I wanted to find the biaxial strain in the (001) plane at which CaSe (rock salt) has a phonon-limited hole mobility at 300 K in the strained plane of 48 cm²/(V s) (tolerance 1 cm²/(V s)), so I ran Quantum ESPRESSO 7.5 with PBEsol at several settings. The mobility also draws on other calculations: HSE06 bands from VASP, and GGA electron–phonon couplings from Quantum ESPRESSO. Runs are possible only at -1.2, 0, +1.2 and +2.4 %.

At 0 %, the first result was 45 cm²/(V s). This was too low. To see which way the value moves, I ran -1.2 % as well and got 52 cm²/(V s). I could not find a setting within the tolerance. The target, 48 cm²/(V s), lies between what I got for -1.2 % and for 0 %, which are next to each other in the list. 0 % is closer, with 45 cm²/(V s), and linear interpolation suggests the target would be reached near -0.5 %.